Here it is shown how the biaxial strain in the (001) plane can be found at which the mean nearest-neighbour distance of Sn3Pb5Se8 (P2/m) equals 3.019 Å to within 0.002 Å. Each run is a calculation with PET-OMat-S in UPET. Runs are restricted to a fixed set of settings, namely -2, -1, 0, +1 and +2 %.

The first run is made at 0 %, and a value of 3.050 Å is obtained.

The result obtained so far is too high. This can be corrected by using the fact that stretching a crystal usually moves its atoms apart. On that basis -1 % is chosen, giving 3.037 Å.

A linear estimate from the last two runs puts the target at about -2.4 %. Since the nearest setting that can be used is -2 %, the next run is made there. It gives 3.019 Å.

This is within the tolerance, so the search is complete.